I am looking for the strain along [1-100] under uniaxial stress at which the band gap of BN (P6_3/mmc) comes to 3.89 eV (within 0.01 eV), using rev-vdW-DF2 in Quantum ESPRESSO. I have set up calculations at 0, +1.2, +2.4 and +3.6 % only. Settings between these values are not possible.

At +2.4 % I get 3.97 eV. The value is too high so far. With only one point the direction is unknown, so next I calculated at +1.2 % and got 4.05 eV. The linear estimate from the last two runs is about +3.6 %. At +3.6 %, the nearest setting I can use, the result is 3.89 eV. With that, the target of 3.89 eV is met within the tolerance, after three runs in total.